## The maximum gap near the Fermi level of BaSrTi2O6 (Cm) as a function of share of O replaced by N

At which share of O replaced by N does the maximum gap near the Fermi level of BaSrTi2O6 (Cm) come to 1.0 eV, within 0.1 eV? We answer this with PBE calculations in VASP 6.6.1. Runs are available at 0, 4.17, 8.33 and 16.67 % and at no other setting.

At 0 %, the first calculation yields 2.3 eV. The opening run at the edge of the range returns a value above the target. That leaves settings on one side only, and 8.33 % comes next, with a result of 1.3 eV. Still short of the target, we push on in the same direction to 16.67 %, which gives 1.0 eV. The result lies within the tolerance, which ends the search after three runs.